This search looks for the strain along [001] under uniaxial stress at which the minimum direct gap of SrSnO3 (cubic perovskite) equals 1.54 eV, with a tolerance of 0.01 eV. The calculations are done with PBEsol in Quantum ESPRESSO. The geometries come from an earlier relaxation with PBE. Calculations are available only at -2, -1, 0, +1 and +2 %.

The search begins at 0 %, which gives 1.69 eV. This is too high, and one run does not show which direction to take. A second run at −1 % gives 1.76 eV. A straight line through the last two runs reaches the target at about +2.1 %. The nearest available setting is +2 %, which gives 1.54 eV. This meets the tolerance. The search is complete.